Which share of Sn replaced by Sr gives SnTe (rock salt) a Poisson's ratio of 0.287, to within 0.002? Calculations with PET-OMAD-S in UPET are used to find out. Consider only 0, 25, 75 and 100 %, since runs at any other setting are not possible here.

The first run, at 100 %, gives 0.241. The first value is too low, and it was obtained at an end of the range. Only one direction is left. Setting 75 % gives 0.261. The line through the two most recent results meets the target at roughly 43 %. Rounded to an available setting, this is 25 %, giving 0.281. A linear estimate based on the last two runs gives about 10 %. At 0 %, the nearest available setting, the result is 0.286. The result is within the tolerance of the target value, so no further run is needed. The search took four runs.

All runs are tabulated below in the order performed.

| share replaced (%) | Poisson's ratio |
|---|---|
| 100 | 0.241 |
| 75 | 0.261 |
| 25 | 0.281 |
| 0 | 0.286 |